## Which biaxial strain in the (001) plane gives the wanted minimum direct gap for KNbO3 (cubic perovskite)

The minimum direct gap of KNbO3 (cubic perovskite) should come to 4.05 eV, within 0.01 eV. I search over the biaxial strain in the (001) plane, with HSE06@PBE in GPAW. The structures were relaxed beforehand with PBEsol. I have no settings other than -2, -1, 0, +1 and +2 % to work with.

Starting point +2 %. Result: 3.96 eV.

I started at one end of the available settings and the value was too low. Every remaining setting lies on one side. With 0 % the value is 4.06 eV.

This is close enough to 4.05 eV. The search ends after two runs.

Between the runs, the exact target of 4.05 eV would lie at about +0.20 %.